We are looking for a crystal among 8 crystals of space group R3m whose Young's modulus is 86.20 GPa, to within 6.00 GPa. Each candidate is calculated with PBE+D4 in CP2K, one after the other.

We start from the mean nearest-neighbour distance of each candidate, which earlier calculations provide:

| candidate | mean nearest-neighbour distance (Å) |
|---|---|
| ZnSiN2 | 1.78 |
| Al2AsP | 2.39 |
| ZnCdSe2 | 2.51 |
| MgZnSe2 | 2.49 |
| InSbSe3 | 2.78 |
| GaBP2 | 2.06 |
| Al2SbAs | 2.52 |
| As2Te2Se | 2.78 |

We let earlier results guide the search. For crystals of space group R3m, those with a larger mean nearest-neighbour distance have mostly shown a lower Young's modulus.

We started with As2Te2Se, which gives 79.93 GPa.

This falls short of the target. A candidate with a smaller mean nearest-neighbour distance is needed, and Al2SbAs, with a mean nearest-neighbour distance of 2.52 Å, gives 88.00 GPa.

This crystal meets the target within the tolerance, so no further candidates were needed after two runs.